**Screening crystals of space group Pmm2 for a target value of the formation energy**

Among 12 crystals of space group Pmm2, one is sought whose formation energy equals -0.4568 eV/atom within 0.0900 eV/atom. The candidates are calculated one after the other with PBE in CP2K 2026.2.

Earlier calculations provide the mean nearest-neighbour distance for every candidate, as shown below.

\begin{tabular}{lr}
\hline
candidate & mean nearest-neighbour distance (Å) \\
\hline
NbAlPb2O6 & 2.0479 \\
Nb4Zn2Al6AgSi3 & 2.6477 \\
Sr2NbSbO6 & 2.0889 \\
Hf3TiS8 & 2.4284 \\
Ge7Sn & 2.5236 \\
TaFePb2O6 & 2.0454 \\
TaNb3Bi2As2 & 2.7319 \\
TaNb3P4 & 2.5445 \\
Hf2Ti3Nb3Si8 & 2.6136 \\
Hf3TiSe8 & 2.5689 \\
BaZr2PbO6 & 2.2091 \\
ZrTiPb2O6 & 2.0526 \\
\hline
\end{tabular}

Earlier results for crystals of space group Pmm2 show that those with a larger mean nearest-neighbour distance mostly have a higher formation energy. This guides the choice of candidates.

The first candidate is Nb4Zn2Al6AgSi3, whose formation energy comes out as -0.2633 eV/atom.

As the value exceeds the target, the next candidate should have a smaller mean nearest-neighbour distance. This is Hf2Ti3Nb3Si8, at 2.6136 Å, which gives -0.4338 eV/atom.

This lies within the tolerance, and the crystal is accordingly the one sought.